**TiSi2 (Fddd): setting in-plane stress by biaxial strain in the (010) plane**

Target for TiSi2 (Fddd): in-plane stress of −12.21 GPa, tolerance 1.00 GPa. The setting varied is biaxial strain in the (010) plane. Calculations use SevenNet-l3i5 in SevenNet. Only -3, -1.5, +1.5 and +3 % are open for calculation.

At −1.5 % the result is −5.77 GPa. Current result: too high. Because more stretching needs more tensile stress, −3 % is the setting to try next. The run gives −12.63 GPa. The target is met within tolerance after two runs. No further runs.